The question for Zr2FePt3 (R-3m) is at which shear strain between [0001] and [1-100] its mean nearest-neighbour distance reaches 2.671 Å, within 0.001 Å. We answer it with PBEsol calculations in VASP 6.6.1. We can run the calculations at 0, +1.8, +3.6 and +5.4 % and at no other settings.

The first run, at 0 %, gives 2.678 Å. Run one was already at the end of the range, and the value was too high. That leaves one direction to go, so the next run used +1.8 %. Result: 2.671 Å. That result is within the tolerance, which wraps up the search after two runs.